## Which strain along [1-100] under uniaxial stress brings ZnCdSe2 (P3m1) to the target mean nearest-neighbour distance?

The aim is to find the strain along [1-100] under uniaxial stress at which ZnCdSe2 (P3m1) reaches a mean nearest-neighbour distance of 2.484 Å, to within 0.001 Å. We use Stillinger-Weber calculations, run in LAMMPS. The workflow supports runs at -3, -2, -1 and 0 % and at no other settings.

At 0 %, the first run gives 2.494 Å. So far the result is too high. We know that stretching a crystal usually moves its atoms apart, and that points the search toward -1 %. The run with -1 % gave 2.489 Å. The linear estimate from the last two runs is about -2.0 %. The nearest setting we can use is -2 %, and it gives 2.484 Å. That is within the tolerance, so the search stops here.

For reference, here are all the runs described above, in the order we made them.

\begin{tabular}{lr}
\hline
strain (\%) & mean nearest-neighbour distance (Å) \\
\hline
0 & 2.494 \\
-1 & 2.489 \\
-2 & 2.484 \\
\hline
\end{tabular}